Searching crystals that contain sulfur for a chosen shear modulus

We ask which of 13 crystals that contain sulfur has a shear modulus of 42 GPa, within 1 GPa. The shear modulus is calculated with PBEsol in VASP, one candidate at a time. Earlier calculations provide the volume per atom for all of the candidates, summarised in the table that follows.

```
candidate            volume per atom (Å³)
ZnBeGaCuS4 (I-4)                    17.37
CsKS (half-Heusler)                 38.68
ZnIn2S4 (P-42m)                     23.38
GaHgSbS (R3m)                       27.04
Zn2CdSeS2 (I-4m2)                   22.05
Hf4SiGe3S4 (I-42m)                  16.67
Ba2MgS3 (P-3m1)                     26.39
ZrSiS4 (I4_1/amd)                   20.78
YTlTeS (C2/m)                       28.45
Zn2GaCuS4 (I-42m)                   18.76
Hg3SeS2 (P3m1)                      26.65
LiNbAg2S4 (P-42m)                   26.22
Sn3TeSeS (Cm)                       26.88
```

Earlier results give a useful pointer here: among crystals that contain sulfur, those with a larger volume per atom tend, in most cases, to have a lower shear modulus.

For Ba2MgS3, the first candidate, the calculated shear modulus is 23 GPa. Since the value is too low, we move to a crystal with a smaller volume per atom, namely ZrSiS4 at 20.78 Å³. Its result is 42 GPa. That crystal meets the target within the tolerance, so the search concludes here, having taken two runs.